# Adjusting strain along [001] under uniaxial stress to reach a target Fermi velocity in SnSb (rock salt)

This search looks for the strain along [001] under uniaxial stress that brings the Fermi velocity of SnSb (rock salt) to 14.028 ×10⁵ m/s within 0.006 ×10⁵ m/s. All runs use LDA in SIESTA 5.4.2. The available settings are -1, -0.5, 0, +0.5 and +1 %, and runs at settings in between are not possible.

The first run, at 0 %, gives 13.993 ×10⁵ m/s.

Since the value is too low and a single run gives no direction, -1 % is tried next, with a result of 14.041 ×10⁵ m/s.

Next, -0.5 % is chosen as the setting nearest to -0.73 %, where a straight line through the last two runs meets the target. It gives 14.025 ×10⁵ m/s.

With this result inside the tolerance, no further runs are needed.